Using HISS+SOC in the unnamed plane-wave code, we search for the strain along [110] under uniaxial stress that gives TaP (I4_1md) a volume per atom of 15.544 Å³, within 0.010 Å³. Only the settings -0.8, 0, +0.8 and +1.6 % were available for the calculations.

The search begins at 0 %, with a result of 15.440 Å³. The value so far is too low. Since stretching a crystal usually gives it more volume, the next setting should lie on the side that corrects this, so we try +1.6 %, which gives 15.573 Å³.

Between 0 % and +1.6 % the result crosses the target. At +0.8 %, in that range, we get 15.505 Å³. The settings +0.8 % and +1.6 % are neighbours, and the target of 15.544 Å³ lies between their results, yet neither result falls within the tolerance. The closer of the two is +1.6 %, with 15.573 Å³. A straight line between the two results reaches 15.544 Å³ at about +1.26 %.